## Finding a crystal with a given estimated Vickers hardness among crystals of two elements

The task is to find which of 13 crystals of two elements has an estimated Vickers hardness of 7.15 GPa, within 0.20 GPa. For this, the estimated Vickers hardness of one candidate after another is calculated with PET-OMAD-S, using UPET. From earlier calculations, the bulk modulus is already available for every candidate. These values are shown below.

```json
[
  {"candidate": "SiGe11", "structure": "Cm", "bulk modulus (GPa)": 66.2},
  {"candidate": "Ge5C3", "structure": "P-43m", "bulk modulus (GPa)": 132.2},
  {"candidate": "Si9C", "structure": "I-4", "bulk modulus (GPa)": 104.7},
  {"candidate": "Si11Ge", "structure": "Pmm2", "bulk modulus (GPa)": 86.0},
  {"candidate": "Si9C", "structure": "R3m", "bulk modulus (GPa)": 97.2},
  {"candidate": "Si9Sn", "structure": "I-4", "bulk modulus (GPa)": 80.9},
  {"candidate": "GaSb", "structure": "wurtzite", "bulk modulus (GPa)": 47.7},
  {"candidate": "Ge9Sn", "structure": "Cm", "bulk modulus (GPa)": 59.5},
  {"candidate": "Si7C", "structure": "Pm", "bulk modulus (GPa)": 101.7},
  {"candidate": "Si2Sn", "structure": "Cm", "bulk modulus (GPa)": 65.5},
  {"candidate": "SiGe", "structure": "P-3m1", "bulk modulus (GPa)": 76.1},
  {"candidate": "SiGe2", "structure": "C2/m", "bulk modulus (GPa)": 70.9},
  {"candidate": "AlAs", "structure": "P4_2/mnm", "bulk modulus (GPa)": 61.9}
]
```

Earlier results for crystals of two elements show that those with a higher bulk modulus mostly have a higher estimated Vickers hardness. This is used to guide the choice of the next candidate.

The search is started with SiGe2. Its estimated Vickers hardness comes out as 6.57 GPa.

A higher bulk modulus should bring the value up, so SiGe is chosen, with 76.1 GPa. Its result is 7.04 GPa.

With this crystal the target is reached, so no further candidates need to be calculated.